**Finding the biaxial strain in the (010) plane at which W3MoSe8 (Imm2) reaches a target minimum direct gap**

At which biaxial strain in the (010) plane does the minimum direct gap of W3MoSe8 (Imm2) come to 1.135 eV, within 0.009 eV? This was determined from PBE+D3(BJ) calculations in VASP. Within this study, runs can be made at -1.6, -0.8, 0, +0.8 and +1.6 % and at no other setting.

At +1.6 %, the initial calculation yields 1.262 eV.
0 % was tried next, because the first run, made at the end of the range of settings, gave a value that was too high and left candidates on one side only. It gave 1.179 eV.
Linear estimation from the last two results places the target near -0.85 %, so we ran -0.8 %, which yields 1.136 eV.
The result agrees with the target of 1.135 eV within the tolerance, so the search stopped here.